**On the choice of biaxial strain in the (100) plane for a given density of CoNiO2 (Pmmm)**

This search seeks the biaxial strain in the (100) plane for which CoNiO2 (Pmmm) has a density of 6.495 g/cm³, with a tolerance of 0.008 g/cm³. Each run is a PBE calculation performed in VASP. Calculations are available only at the following settings: 0, +0.8, +1.6 and +2.4 %.

At 0 %, the initial calculation yields 6.654 g/cm³. The result up to this point is too high. Given that stretching a crystal usually lowers its density, the setting +0.8 % is examined next. It gives 6.602 g/cm³. The last two results, joined by a straight line, point to about +2.45 %. Calculation at the nearest available setting, +2.4 %, returns 6.498 g/cm³. The target of 6.495 g/cm³ is thereby met within the tolerance, and the search stops here.